We look for an electron affinity of 2.88 eV, within 0.08 eV, among 8 films with (110) faces. Each candidate is calculated separately. The method is optB88-vdW, the program CP2K. The crystal structures were relaxed beforehand with PBEsol.

The band gap of every candidate is known from earlier calculations. Here they are.

```
candidate    crystal structure                    film  band gap (eV)
SrS(110)                     –  8 Å, Sr at the surface          2.142
ZrSnS4(110)               Imma                   7.7 Å          0.868
LuNiSb(110)       half-Heusler                   4.4 Å          0.145
SrCaS2(110)                  –  8 Å, Ca at the surface          2.284
InBi(110)          zinc blende                   9.5 Å          0.228
BaSrS2(110)                  –  8 Å, Ba at the surface          1.913
SiGe(110)          zinc blende         3.9 Å, H-capped          2.391
SrSnS2(110)                  –  8 Å, Sn at the surface          1.047
```

Earlier results for films with (110) faces show a pattern. Those with a larger band gap mostly have a smaller electron affinity. We use this to choose the next candidate.

First we calculate ZrSnS4(110). Its electron affinity is 5.52 eV. This lies above the target. So we move to a larger band gap. SiGe(110) has 2.391 eV and gives 2.87 eV. The result is close enough to 2.88 eV, and the search stops here.